To answer at which pressure the refractive index of Li2TaNbO6 (Amm2) reaches 1.96 within 0.01, runs with PBEsol in VASP 6.6.1 are carried out. Within this work, runs are possible at 0, 5, 10 and 20 GPa and at no other settings.

A first run is made at 10 GPa and gives 1.89.

This is too low, and a single run does not show which way to go, so a second run is made at 20 GPa. It gives 1.96. Here the tolerance is met, and the search stops after two runs in total.